### The biaxial strain in the (0001) plane at which LaGaO3 (R-3c) attains a given band gap

At what biaxial strain in the (0001) plane does the band gap of LaGaO3 (R-3c) come to 3.97 eV, within 0.03 eV? This is settled by calculations with PBEsol in VASP 6.6.1. No settings other than -1.5, -0.75, 0, +0.75 and +1.5 % were accessible to the calculations.

A first calculation at 0 % gives 3.69 eV.

The value falls short of the target, and the way to go is not yet known. A run at −1.5 % gives 3.95 eV.

The result meets the target of 3.97 eV within the tolerance, so the search stops here.